### Adjustment of pressure toward a set lattice parameter a for CaSnO3 (R3m)

This search sought the pressure giving CaSnO3 (R3m) a lattice parameter a of 5.48 Å, within 0.01 Å. All runs used LDA with Quantum ESPRESSO. Runs were possible only at 0, 4, 8 and 16 GPa.

The search started at 8 GPa, which gave 5.54 Å.

The last value came out too high. As pressure usually shortens the lattice parameters, the appropriate side was clear, and 16 GPa produced 5.48 Å.

As this lay within the tolerance, the search stopped here, having used two runs.